The goal is the pressure that brings the entropy at 298 K of Ta2C (CdI2 type) to 23.46 J/(K·mol of atoms), within 0.04 J/(K·mol of atoms). We calculate with PBEsol in VASP 6.6.1. For this question, the data set offers runs at 0, 3, 6 and 9 GPa and nowhere else.

Starting at 0 GPa, the calculation gives 24.06 J/(K·mol of atoms). A value that is too high at the outermost setting leaves only one direction open. The search therefore tries 3 GPa next and obtains 23.76 J/(K·mol of atoms).

The last two runs, joined by a straight line, point to about 6.0 GPa. The closest available setting, 6 GPa, gives 23.48 J/(K·mol of atoms). That matches the target of 23.46 J/(K·mol of atoms) within the tolerance, and the search ends after three runs.